Calculations with PBE in SIESTA were used to find the biaxial strain in the (0001) plane that brought the density of Fe4Si3Ge (R3) to 6.986 g/cm³, within 0.020 g/cm³. We could run the calculations at -2, -1, 0, +1 and +2 %, and at no other settings.

The series began at 0 %, with a result of 6.901 g/cm³.

So far the result was too low. It is known that stretching a crystal usually lowers its density. On that basis -2 % was chosen next. It gave 7.091 g/cm³.

Fitting a straight line to the last two runs gave about -0.9 %. The closest setting on hand, -1 %, was run next and gave 6.994 g/cm³.

This result was close enough to the target of 6.986 g/cm³, within the tolerance, and the search was finished.